## Which of the films that contain nitrogen has the density of states near the Fermi level I am after

I want to find which of 11 films that contain nitrogen has a density of states near the Fermi level of 0.570 states/eV per atom, within 0.030 states/eV per atom. I calculate the density of states near the Fermi level for one candidate at a time with PBE in VASP.

Here is the mean nearest-neighbour distance of each candidate, as known from earlier work:

```
candidate         crystal structure                    film  mean nearest-neighbour distance (Å)
VMoN2(10-10)                  P-3m1                   7.3 Å                                2.033
ZrTiN(010)                     Cmmm                   3.8 Å                                2.115
Hf2TiN3(110)                 I4/mmm                   8.9 Å                                2.142
HfTiN(100)                   Pmn2_1                   4.7 Å                                2.026
MoN(101)                     I4/mmm                  11.0 Å                                1.993
Ta3CN2(010)                    Amm2                   9.2 Å                                2.058
Y3Sc5In2N10(100)                  –  8 Å, In at the surface                                2.182
TiN(001)                  rock salt                   4.3 Å                                2.051
TaNb2N3(11-20)                    –  9 Å, Ta at the surface                                2.155
ZrHf5N6(100)                   C2/m                   9.7 Å                                2.206
Ru2N(11-20)                    R-3m                   5.5 Å                                1.881
```

For films that contain nitrogen, earlier results suggest that when the mean nearest-neighbour distance is larger, the density of states near the Fermi level is mostly lower. That guides my next pick.

For HfTiN(100), the first candidate, the result is 1.017 states/eV per atom.

To bring the value down I chose Y3Sc5In2N10(100), whose mean nearest-neighbour distance of 2.182 Å is larger. Its result is 0.209 states/eV per atom.

The linear estimate from the last two results is a mean nearest-neighbour distance of about 2.112 Å. The closest remaining candidate is ZrTiN(010), at 2.115 Å, which gives 1.031 states/eV per atom.

The last two results point, along a straight line, to a mean nearest-neighbour distance near 2.153 Å. I ran TaNb2N3(11-20), whose mean nearest-neighbour distance is 2.155 Å, and got 0.570 states/eV per atom.

Close enough to 0.570 states/eV per atom. This is the one.